Among 9 crystals of space group Pmm2, one with a formation energy of -0.987 eV/atom, within 0.070 eV/atom, was sought. Candidates were calculated one after another with PBEsol, using VASP.

The following table gives the known mean atomic mass of each candidate.

| candidate | mean atomic mass (u) |
|---|---|
| K2TiCoO4 | 31 |
| Ag3Au | 130 |
| AuSn2AsO6 | 61 |
| IrRu3 | 124 |
| CsGaTeO | 87 |
| Mg2ZnCdO4 | 36 |
| Na2CdGeO4 | 37 |
| GaAg6Sb | 105 |
| In4SbN3 | 78 |

The search was guided by a trend seen earlier for crystals of space group Pmm2: where the mean atomic mass was higher, the formation energy was mostly higher as well.

For the first candidate, Na2CdGeO4, the result was -1.422 eV/atom. A candidate with a higher mean atomic mass was needed because the result was too low. AuSn2AsO6, with 61 u, gave -1.027 eV/atom. This was the crystal sought, and the search ended after two runs.